Screening crystals of space group P4mm for a target elastic constant C11

Which of the 11 crystals of space group P4mm reaches an elastic constant C11 of 532.57 GPa, within 3.00 GPa? To answer this, PBE calculations in the unnamed plane-wave code are run for one candidate at a time. Each candidate's volume per atom, known from earlier calculations, appears in the following table.

```
candidate	volume per atom (Å³)
TaAlCu2	14.24
Nb2CrWN2	11.91
Ti2CuAg	15.83
HfTiPb2O6	14.04
Hf2Si2PI	20.04
HfTi2Pb3O9	14.30
Hf2Si2PCl	17.21
Ti2SnPb3O9	14.50
ZrTi2Pb3O9	14.45
Hf2Si2PBr	18.09
Sr2SnBiP2	30.01
```

For crystals of space group P4mm, earlier results point to a link: a larger volume per atom usually comes with a lower elastic constant C11. The search uses this as a guide. The first candidate is Hf2Si2PI, with an elastic constant C11 of 198.64 GPa. Since the result is below the target, the next candidate has a smaller volume per atom. The choice is HfTiPb2O6 (14.04 Å³), which gives 235.15 GPa. The value lies below the target, so the search turns to a smaller volume per atom and takes Nb2CrWN2, at 11.91 Å³. This gives 533.34 GPa. With this result, the crystal sought has been found.